## Searching among crystals that contain molybdenum for a chosen Young's modulus

The task is to find, among 11 crystals that contain molybdenum, a crystal with a Young's modulus of 257.7 GPa, within 10.0 GPa. We calculate the Young's modulus for one candidate after another, with PET-OMat-S in UPET.

The following table gives the volume per atom for each candidate, as obtained in earlier calculations.

```
candidate	volume per atom (Å³)
NdMo6Te8 (R-3)	25.361
Nb2VMoSi8 (P4/mmm)	14.035
WMoSi2Ge2 (I4_1md)	14.493
HfTi2MoC4 (P2/m)	10.749
Hf2WMoN4 (P4mm)	10.916
ZrHf2MoO8 (P2)	14.107
Co4Ru2WMo (Amm2)	12.449
Co2Mo (cubic Laves)	11.975
NbMoSi2Ge2 (F222)	15.100
TaMo2CN2 (Cm)	10.534
Ta2VMo3 (P4/mmm)	16.098
```

The choice is guided by what earlier results show for crystals that contain molybdenum. Within this group, a larger volume per atom mostly comes with a lower Young's modulus.

Our starting candidate is TaMo2CN2. Its Young's modulus turns out to be 539.4 GPa. We are above the target, and a crystal with a larger volume per atom comes next: Ta2VMo3, at 16.098 Å³. Its result is 142.8 GPa. The last two results give a linear estimate. The target should lie at a volume per atom of about 14.486 Å³. Among those left, WMoSi2Ge2 is closest at 14.493 Å³. It yields 329.3 GPa. A linear estimate gives a volume per atom of about 15.109 Å³. Among the remaining candidates, NbMoSi2Ge2 comes closest at 15.100 Å³. It gives 261.9 GPa. With this, the target of 257.7 GPa is met, and the search among the crystals ends.